Data for crystals that contain titanium: locating a given density of states near the Fermi level

This section records a search among 8 crystals that contain titanium for one with a density of states near the Fermi level of 0.497 states/eV per atom, with a tolerance of 0.010 states/eV per atom. Candidates are calculated one after another with PBEsol using GPAW 26.7.0 with local orbitals. The structures used had previously been relaxed with r2SCAN.

The search is guided by the mean atomic mass, known for all candidates and given below.

```
candidate	structure	mean atomic mass (u)
TiTaSi2	P-6m2	71.25
TiTaCu6	Pmm2	76.26
TiPtGe2	Pmc2_1	97.05
TiIr	CsCl type	120.04
TiAu4	I4/m	167.15
TiTaW6	Pmmm	166.48
TiAlCuPt	F-43m	83.37
ZrTiS4	R-3m	44.56
```

Previous work on crystals that contain titanium shows that a higher mean atomic mass usually goes with a higher density of states near the Fermi level. Within crystals that contain titanium, this serves as a guide when choosing which candidate to calculate.

The search starts with ZrTiS4, which gives 0.444 states/eV per atom. Since the result falls short of the target, TiTaSi2 is chosen next for its higher mean atomic mass of 71.25 u. Its value is 0.438 states/eV per atom. The result for TiTaSi2 moved away from the target, against the rule of thumb, so mean atomic mass is not all that counts. The search continues. Since the result falls short of the target, TiTaCu6 is chosen next for its higher mean atomic mass of 76.26 u. Its value is 0.487 states/eV per atom. This crystal matches the target within the tolerance and is the one sought.